To determine the shear strain ε_xy at which SrTiO3 (cubic perovskite) attains a minimum direct gap of 2.01 eV, within 0.01 eV, a series of PBE calculations was carried out in the unnamed plane-wave code. Calculations are available only at 0, +0.33, +0.67, +1, +1.33 and +2 %, so the search is confined to these settings.

At +0.33 %, the initial run yields 2.17 eV. To learn how the value responds, a second run at +1.33 % follows the first, too high, result. It gives 2.08 eV. A linear estimate based on the two most recent runs places the target near +2.11 %, so the next calculation is made at +2 %, the closest available setting. It yields 2.01 eV. This is close enough to the target of 2.01 eV, and the search ended after three runs.

The following table gathers all of the runs described above, arranged in the order in which they were made.

| strain (%) | minimum direct gap (eV) |
|---|---|
| 0.33 | 2.17 |
| 1.33 | 2.08 |
| 2 | 2.01 |